Target: a minimum direct gap of 7.21 eV for SiO2 (Fd-3m), to within 0.01 eV, by varying the pressure. Calculations were done with HSE06 in VASP. All structures were relaxed with PBE before these calculations. Only 0, 1.5, 3 and 4.5 GPa can be used as settings for the runs.

We started at 0 GPa, which gives 7.11 eV. Starting from an extreme setting gave a value below the target. That leaves only the settings on one side, and 1.5 GPa comes next, at 7.15 eV. The change was in the right direction but too small, so the next run is at 3 GPa, giving 7.18 eV. A straight line through the last two runs reaches the target at about 4.5 GPa. The nearest available setting is 4.5 GPa, which gives 7.21 eV. That is within the tolerance of the target, so the search stops here.

Every run mentioned above appears in the table that follows, listed in order of calculation.

\begin{tabular}{lr}
\hline
pressure (GPa) & minimum direct gap (eV) \\
\hline
0 & 7.11 \\
1.5 & 7.15 \\
3 & 7.18 \\
4.5 & 7.21 \\
\hline
\end{tabular}